We want the biaxial strain in the (0001) plane at which the strain normal to the plane of TaCuN2 (R-3m) comes to 0.968 %, give or take 0.100 %, and we are finding it with PBEsol in GPAW 26.7.0. Runs are only possible at -2.4, -1.2, +1.2 and +2.4 %.

At +2.4 %, the starting point, the result is -1.270 %. So far the result is too low. Since a crystal that is stretched in a plane usually gets thinner across it, we moved to -1.2 % next, and that gave 0.634 %.

The last step helped but did not reach the target, so we continued to -2.4 %. The result is 1.263 %. The search ends without a match. The target of 0.968 % falls between the results for -2.4 % and -1.2 %, two neighbouring settings, yet both miss the tolerance. -2.4 % comes closest at 1.263 %, and interpolating linearly puts the target at roughly -1.8 %.